Among 11 crystals that contain sulfur, we look for one whose band gap equals 0.99 eV, within 0.08 eV, calculating one candidate after another with PBE+D4 in CP2K.

For all candidates, the mean atomic mass is available beforehand, as listed below.

| candidate | structure | mean atomic mass (u) |
|---|---|---|
| Mg5ZnS6 | Cmmm | 31.61 |
| NaAg2PS4 | I-42m | 49.74 |
| Zn2Cd4Te4SeS | C2 | 100.15 |
| Al2SeS | P-6m2 | 41.25 |
| Cd5Te4S | R3m | 110.45 |
| In2SeS | P-6m2 | 85.17 |
| ZnS | R3m | 48.72 |
| Na3SbS4 | I-43m | 39.87 |
| Cd3HgSe2S2 | P3m1 | 94.99 |
| BiSbS3 | R3m | 85.38 |
| Li3PSeS3 | Cm | 28.37 |

For crystals that contain sulfur, earlier results indicate that the mean atomic mass and the band gap mostly move in opposite directions. The search therefore picks candidates by their mean atomic mass. The search begins with BiSbS3. Its band gap comes out at 0.25 eV. The result lies below the target. We move to a lower mean atomic mass and take ZnS (48.72 u), which yields 2.15 eV. The result lies above the target. We move to a higher mean atomic mass and take In2SeS (85.17 u), which yields 0.37 eV. Since the value is too low, the next choice is NaAg2PS4, with a lower mean atomic mass of 49.74 u. The calculation returns 1.50 eV. Based on the completed runs and the rule that guides the search, the wanted crystal should show mean atomic mass between 49.74 u and 85.17 u. None of the untried candidates lies in that window, so the search closes here. The nearest value belongs to NaAg2PS4, which gives 1.50 eV.